### Looking through crystals of space group I-4 to match a required minimum direct gap

This search looked for a crystal among 13 crystals of space group I-4 with a minimum direct gap of 1.167 eV, within 0.200 eV. The minimum direct gap was computed one candidate at a time, with LDA in Quantum ESPRESSO 7.5. Before these calculations, all structures had been relaxed with PBE.

The following table lists the candidates with their mean atomic mass, which did not need to be calculated.

| candidate | mean atomic mass (u) |
|---|---|
| Si5GeN8 | 23.22 |
| ZrHfGeSnO8 | 49.09 |
| TiCu2PbSe4 | 87.26 |
| Cu2SiPbSe4 | 84.78 |
| HfSnS4 | 70.91 |
| SiC5N8 | 14.30 |
| Mg4NbAlO8 | 24.65 |
| Mg4NbInO8 | 30.92 |
| ZrHfSiGeO8 | 41.54 |
| AlGaCu2Se4 | 67.46 |
| GaPO4 | 27.45 |
| SiO2 | 20.03 |
| Hf2SiGeO8 | 48.81 |

Among crystals of space group I-4, a higher mean atomic mass had mostly come with a smaller minimum direct gap in earlier results, so this trend was followed when picking candidates.

1. First, Mg4NbAlO8 was calculated, giving a minimum direct gap of 3.413 eV.
2. The value was too high. The next candidate therefore had a higher mean atomic mass: ZrHfGeSnO8, with 49.09 u, which gave 3.270 eV.
3. This was too high, so a crystal with a higher mean atomic mass was chosen next: Cu2SiPbSe4, whose mean atomic mass was 84.78 u. It gave 1.026 eV.

This identified the crystal that had been sought, so no more candidates were checked.